Here we search for the biaxial strain in the (001) plane that gives Fe2Co2NiPd3 (P2/m) a mean nearest-neighbour distance of 2.5809 Å, within 0.0009 Å, using PBE in VASP. The choice is limited to -1.6, -0.8, 0, +0.8 and +1.6 %, the only settings at which runs can be made.

The first run, at 0 %, gives 2.5769 Å.

Because stretching a crystal usually moves its atoms apart, a value that is too low points to +0.8 %. That run gives 2.5808 Å. This meets the target within the tolerance, and the search ends.